Using SevenNet-l3i5 in SevenNet, I searched for the thickness of a film with (010) faces at which LaInCu2O4 (C2/m) has a mean nearest-neighbour distance of 1.929 Å, within 0.002 Å. My runs can be set up at 3.6, 5.5, 7.3 and 9.1 Å and nowhere else.

My first run was at 7.3 Å, and the result is 1.920 Å. Since the result is too low and one run cannot show the direction, I ran a second calculation at 3.6 Å. The result is 1.897 Å. The last step went the wrong way, so I ran 9.1 Å, on the other side. It gives 1.930 Å. With this result the search is finished, after three runs in total.